The search covers 15 crystals that contain zirconium. Density is calculated successively with PBE in CP2K 2026.2 until a value within 0.2 g/cm³ of 8.3 g/cm³ is found. Mean atomic mass is already known for each candidate:

| candidate | mean atomic mass (u) |
|---|---|
| ZrTi3Si4 (Pmmm) | 43.4 |
| Li4ZrPbO6 (C2) | 35.2 |
| ZrMoC2 (R-3m) | 52.8 |
| ZrHfS3O (Amm2) | 63.6 |
| ZrWSi2Ge2 (Amm2) | 79.4 |
| ZrHfO4 (P2_1/c) | 55.6 |
| ZrPt3Si3Ge (Pm) | 104.2 |
| ZrSeSN2 (I-4m2) | 46.1 |
| ZrTiO4 (P4/mmm) | 33.8 |
| Zr2TiWSi4 (Pm) | 65.8 |
| ZrHfGeSnO8 (Pm) | 49.1 |
| Zr2Hf3C5 (R-3m) | 77.8 |
| ZrZnCu2S4 (I-42m) | 51.5 |
| BaZrAl2O6 (P4/mmm) | 37.9 |
| CaZr2PbO6 (P4/mmm) | 52.6 |

Earlier results for crystals that contain zirconium show that those with a higher mean atomic mass mostly have a higher density. This guides the choice of candidates.

Candidate 1: ZrHfS3O, result 5.4 g/cm³. Below target. A candidate with a higher mean atomic mass is taken: ZrPt3Si3Ge, mean atomic mass = 104.2 u, giving 10.6 g/cm³. A straight line through the last two results puts the target at a mean atomic mass of about 86.2 u. Of the candidates left, ZrWSi2Ge2 comes nearest, at 79.4 u, and it gives 8.2 g/cm³. This crystal is the one that was looked for.